**Searching over pressure for a target lattice parameter c in GaTe (P6_3/mmc)**

At which pressure does the lattice parameter c of GaTe (P6_3/mmc) come to 16.31 Å, within 0.07 Å? I answered this with r2SCAN+D3(BJ) calculations in GPAW 26.7.0. The settings are limited to 0, 2, 4, 6 and 8 GPa, so any run has to use one of them.

The search began at 0 GPa, with a result of 16.96 Å.

The value so far is too high. Since pressure usually shortens the lattice parameters, I moved to 2 GPa, which gave 16.35 Å. Since this lies within the tolerance, no further runs were needed. The search took two runs in total.